The question is at which biaxial strain in the (001) plane the strain normal to the plane of Ti4CN (I-4m2) comes to 0.305 %, within 0.060 %. It is settled by rSCAN calculations run in VASP. Calculations are available at -1, -0.5, +0.5 and +1 % and at no other settings.

First run at +1 % gives -0.630 %. A crystal that is stretched in a plane usually gets thinner across it. With the current value too low, that points to +0.5 %, which gives -0.270 %.

A linear estimate from the last two runs points to about -0.30 %. The closest available setting, -0.5 %, gives 0.279 %. Close enough to 0.305 %, and the search stops here.